Screening of crystals that contain carbon for a target density

Which of 9 crystals that contain carbon has a density of 8.593 g/cm³, within 0.200 g/cm³? Candidates are calculated one after another with PBEsol, run in VASP 6.6.1.

For guidance, the already known mean atomic mass of every candidate is tabulated below.

| candidate | structure | mean atomic mass (u) |
|---|---|---|
| Sn2CN4 | Aea2 | 43.64 |
| Si7GeC8 | Cm | 22.83 |
| Ti2NbC2N | I4mm | 37.78 |
| TiSi6C7 | R3m | 21.46 |
| Mn4Fe4CO | Pmmm | 47.11 |
| Ta2GeC | R-3m | 111.64 |
| WSiC2 | Cm | 58.99 |
| ScTaInC | P3m1 | 88.18 |
| TiSi2C3 | Cmc2_1 | 23.34 |

Previous results for crystals that contain carbon indicate that a higher mean atomic mass mostly comes with a higher density. Candidates were chosen with this in mind.

1. First candidate: TiSi2C3. Result: 3.499 g/cm³.
2. Too low. Next comes WSiC2, whose mean atomic mass is higher (58.99 u). Result: 8.503 g/cm³.

The crystal sought has been found.